### Matching a wanted defect formation energy within strontium vacancies

The defect formation energy should be 7.5 eV, within 0.3 eV. Candidates: 12 strontium vacancies, calculated in turn with SevenNet-0 in SevenNet. The table lists the outward shift of the neighbours of each candidate, taken from earlier calculations.

| candidate | crystal structure | defect | mean outward shift of neighbours (Å) |
|---|---|---|---|
| SrHfO3 | cubic perovskite | Sr vacancy, cell of 39 atoms | 0.15 |
| SrSi2 | I4_1/amd | Sr vacancy, cell of 29 atoms | 0.00 |
| SrCaF4 | P4/mmm | Sr vacancy, cell of 47 atoms | 0.20 |
| SrCuSb | P6_3/mmc | Sr vacancy, cell of 23 atoms | 0.01 |
| SrLa2Se2S2 | Cc | Sr vacancy, cell of 27 atoms | 0.08 |
| SrCa3 | Cu3Au type | Sr vacancy, cell of 31 atoms | -0.04 |
| SrAlGa | P-6m2 | Sr vacancy, cell of 23 atoms | 0.02 |
| SrSnO3 | Imma | Sr vacancy, cell of 29 atoms | 0.25 |
| Sr2AsH | P4/mmm | Sr vacancy, cell of 31 atoms | 0.20 |
| Sr2MgH6 | P-3m1 | Sr vacancy, cell of 26 atoms | 0.19 |
| Sr2ZrRuO6 | I4/m | Sr vacancy, cell of 29 atoms | 0.06 |
| SrScIr4 | F-43m | Sr vacancy, cell of 23 atoms | -0.14 |

For strontium vacancies, earlier results link outward shift of the neighbours and defect formation energy: where the outward shift of the neighbours is larger, the defect formation energy is mostly higher as well. This sets the order of the search.

1. First candidate: the Sr vacancy in SrAlGa, defect formation energy 2.3 eV.
2. Too low, so a crystal with a larger outward shift of the neighbours is next: the Sr vacancy in SrCaF4 (outward shift of the neighbours 0.20 Å). It gives 12.1 eV.
3. Drawing a straight line through the last two results gives about 0.12 Å for the outward shift of the neighbours. Of those left, the Sr vacancy in SrHfO3 (0.15 Å) is nearest: 7.5 eV.

That is within the tolerance around the target of 7.5 eV, so this crystal is the answer. The search took three runs.